Among 12 crystals of space group C2/m that contain nickel, a crystal is sought whose Debye temperature is 501.48 K, within 6.00 K. Each candidate is calculated in turn with MACE-MPA-0, using MACE 0.3.16. Values of volume per atom from prior calculations are available for all candidates:

```
candidate   volume per atom (Å³)
Fe4NiPtIr2                 13.12
Co4NiPt2                   12.58
Al4NiCu                    13.91
NiCu6                      11.85
Zn2NiPt3                   14.17
MnFe3Ni8                   11.32
Fe3Ni2                     11.58
Fe2Ni3                     11.34
Ni3Pd2                     12.84
Fe3Ni8Ru                   11.49
Li2ZrNiO4                  10.29
V2NiS4                     14.83
```

The choice is guided by earlier results for crystals of space group C2/m that contain nickel: in these, a larger volume per atom mostly accompanies a lower Debye temperature.

The calculation for Fe3Ni2, the first candidate, gives a Debye temperature of 402.11 K. Since the result is too low, Li2ZrNiO4 is chosen next for its smaller volume per atom of 10.29 Å³. The result is 508.10 K. As the value is above the target, MnFe3Ni8 is tried next, having a larger volume per atom (11.32 Å³). It yields 502.24 K. This crystal is the one sought, and the search ends here.